To find the pressure that brings the density of states near the Fermi level of HfSi4Ge4C (R3m) to 0.393 states/eV per atom (within 0.001 states/eV per atom), I ran a series of PBEsol calculations with Quantum ESPRESSO. Only the following settings are available for the runs: 0, 2.5, 5 and 7.5 GPa.

The first run, at 0 GPa, gives 0.498 states/eV per atom. Too high on the first try, and that try was already at one end of the range. So the remaining candidates all lie on one side, and the next run uses 5 GPa, giving 0.393 states/eV per atom. The result is within the tolerance around the target, which ends the search after two runs.